## Search over share of P replaced by C for the entropy at 298 K of MoP (WC type)

The aim was an entropy at 298 K of 19.55 J/(K·mol of atoms) for MoP (WC type), with a tolerance of 0.40 J/(K·mol of atoms), reached by varying the share of P replaced by C. All runs were done in VASP at the PBEsol level. Runs were available for 0, 33.3, 66.7 and 100 %, and only for these.

The first run, at 0 %, gave 20.52 J/(K·mol of atoms). The first run used a setting at one end of the range and gave a value that was too high. The search therefore moved to the only side left and tried 66.7 %, which gave 16.53 J/(K·mol of atoms).

The target lay between the results at 0 % and 66.7 %, so 33.3 %, between them, was run next. It gave 19.29 J/(K·mol of atoms). The result lay within the tolerance of the target, so no further runs were made. By interpolating between the runs, the setting for exactly 19.55 J/(K·mol of atoms) was estimated at about 26.3 %.